Goal: find the share of Sn replaced by Ge at which the volume per atom of SnTe (rock salt) is 28.340 Å³, give or take 0.300 Å³. The calculations are done with PBEsol in VASP 6.6.1. Runs can only be done at the following settings: 0, 25, 50, 75 and 100 %.

The first run, at 100 %, gives 25.664 Å³.
The first run already used the setting at one end of the range, and the result came out too low. That leaves only the settings on one side, so the next run uses 50 %, which gives 28.483 Å³.
With 28.483 Å³ at 50 %, we are within range of 28.340 Å³. The search needed two runs.